For Ni3PdRu4Si4 (Pm), the uniaxial stress depends on strain along [010] under uniaxial stress. Which value gives -2.79 GPa, within 0.30 GPa? PBEsol calculations in CP2K decide. Only a limited set of settings is available. It consists of -1, -0.5, +0.5 and +1 %.

The search begins at -0.5 %, with a result of -1.28 GPa. We know that more stretching needs more tensile stress. The current value is too high. This points to -1 % as the next setting. The result is -2.59 GPa. Close enough. The target of -2.79 GPa is reached, and the search ends after two runs.